Target: a volume per atom of 19.13 Å³, within 0.01 Å³, for La2SO2 (P-3m1). Setting varied: strain along [1-100] under uniaxial stress. Method: PBEsol in GPAW. Calculations are available only at -3, -2, -1 and 0 %.

The search starts at 0 %, which gives 19.26 Å³. The current value is too high, and stretching a crystal usually gives it more volume. This points to -2 % as the next setting. It gives 19.13 Å³. The result lies close enough to 19.13 Å³, within the tolerance, and the search is complete.